**Setting the density of states near the Fermi level of MoP2 (C2/m) through adjustment of the thickness of a film with (100) faces**

The question addressed here is which thickness of a film with (100) faces gives MoP2 (C2/m) a density of states near the Fermi level of 0.39 states/eV per atom, to within 0.01 states/eV per atom. Runs are carried out with LDA in VASP. Note on method: the structures were relaxed with PBEsol ahead of, and independently of, the calculations reported here. It should be borne in mind that the workflow permits runs at 3.7, 7.4, 11.1 and 14.7 Å alone.

The search begins at 3.7 Å, where the value is 0.58 states/eV per atom. The first run was made at one end of the range of settings, and its value came out too high. Only settings on one side of it therefore remain, so 11.1 Å was run next, giving 0.39 states/eV per atom. That lies within tolerance of the target of 0.39 states/eV per atom, and the search stops after two runs.